Adjustment of biaxial strain in the (001) plane to set the volume per atom of TaNbAsP (Imm2)

Calculations with MACE-MPA-0 in MACE 0.3.16 were used to find the biaxial strain in the (001) plane giving TaNbAsP (Imm2) a volume per atom of 16.353 Å³, within 0.020 Å³. The set of settings was fixed in advance at -3, -2, -1 and 0 %, so runs could be made at these values only.

The first run, at 0 %, gave 16.524 Å³. So far the value had been too high. It is known that stretching a crystal usually gives it more volume. On that basis -1 % was chosen next, and it gave 16.347 Å³. This was within the tolerance, and the search ended after two runs.